To establish the biaxial strain in the (010) plane that gives ZrHf2Ti2N5 (Cm) an in-plane stress of 9.179 GPa, within 1.000 GPa, a series of PBE calculations is run in VASP. Calculations are available only at -2.4, -1.2, +1.2 and +2.4 %.

The first run, at -1.2 %, gives -7.654 GPa.
The value obtained so far is too low. Since more stretching needs more tensile stress, the next setting is +2.4 %, which gives 11.908 GPa.
The target is now bracketed by the runs at -1.2 % and +2.4 %. A run at +1.2 %, between these two settings, gives 6.407 GPa.
No available setting meets the target. The results for the adjacent settings +1.2 % and +2.4 % bracket 9.179 GPa, yet both fall outside the tolerance. The nearest result is that of +2.4 %, namely 11.908 GPa, and a straight line between the two results reaches the target at roughly +1.8 %.